The goal is a volume per atom of 26.8 Å³ for In3As2P (I-4m2), within 0.1 Å³. We look for the biaxial strain in the (001) plane that gives it. The runs use PBEsol in GPAW. There are runs at -1.5, 0, +1.5 and +3 %. Those are the only settings we can use.

At +1.5 %, the first run gives 27.4 Å³. The value came out too high. What we know is that stretching a crystal usually gives it more volume. So 0 % is the sensible next step. It gives 27.1 Å³. Draw a straight line through the last two runs. It hits the target at about -1.5 %. The nearest setting we can use is -1.5 %, and it gives 26.7 Å³. That is close enough to the target. The search took three runs.

The table below lists every run described so far. They appear in the order in which they were done.

| strain (%) | volume per atom (Å³) |
|---|---|
| 1.5 | 27.4 |
| 0 | 27.1 |
| -1.5 | 26.7 |